Which of 13 crystals of three elements has an effective hole mass of 1.1 mₑ within 0.1 mₑ? To answer this, candidates were calculated one after another using optB88-vdW as implemented in SIESTA. The structures employed here were taken from earlier relaxations performed with PBE. Earlier calculations provide the minimum direct gap for every candidate. These values are collected in the following table.

| candidate | structure | minimum direct gap (eV) |
|---|---|---|
| Y4AlN5 | R-3m | 1.029 |
| LuYO3 | P-3m1 | 4.179 |
| GaAlP2 | P3m1 | 1.665 |
| Li4AgBr5 | I4/mmm | 3.462 |
| LuScO3 | P-3m1 | 3.894 |
| HfSiC2 | P3m1 | 0.980 |
| ZnSiN2 | R3m | 0.768 |
| Si2SnC3 | P3m1 | 2.595 |
| Sc4InN5 | C2/m | 1.390 |
| HfSiO4 | I4_1/amd | 5.475 |
| Sc4In3N7 | C2/m | 1.726 |
| Nb3Al3N8 | R-3m | 1.034 |
| ZnCd4Te5 | Imm2 | 0.574 |

Previous results for crystals of three elements show a general tendency for the effective hole mass to be larger when the minimum direct gap is larger, and candidates were chosen with this in mind.

Starting with HfSiC2, the calculated effective hole mass is 0.8 mₑ. Being below the target, this result points to a larger minimum direct gap. Sc4In3N7, with 1.726 eV, was therefore calculated next and gives 0.5 mₑ. Contrary to the expected trend, Sc4In3N7 moves the result away from the target, so the minimum direct gap cannot be the sole guide. As the result falls short of the target, we turned to Li4AgBr5, whose minimum direct gap is larger (3.462 eV). The calculated value is 0.5 mₑ. As the result falls short of the target, we turned to HfSiO4, whose minimum direct gap is larger (5.475 eV). The calculated value is 2.3 mₑ. From the last two results, a linear estimate gives a minimum direct gap of approximately 4.133 eV. Among the candidates not yet calculated, LuYO3 (4.179 eV) is nearest, and its value is 1.1 mₑ. This is the crystal sought, identified after five runs.